### Target volume per atom of Si3Ge3N8 (Pm): scan over biaxial strain in the (001) plane

The volume per atom of Si3Ge3N8 (Pm) was to be brought to 11.490 Å³, within 0.020 Å³, by choice of the biaxial strain in the (001) plane. The runs used PBEsol in VASP 6.6.1. Runs were possible only at the following settings: 0, +0.75, +1.5 and +2.25 %.

The search began at 0 %, which gave 11.386 Å³. With the value so far too low, the search moved to the side indicated by the physics, because stretching a crystal usually gives it more volume. The run at +1.5 % gave 11.593 Å³. A linear estimate from the last two runs put the target at about +0.75 %. The run was made at +0.75 %, the nearest available, and gave 11.490 Å³. The value lay within the tolerance, which ended the search.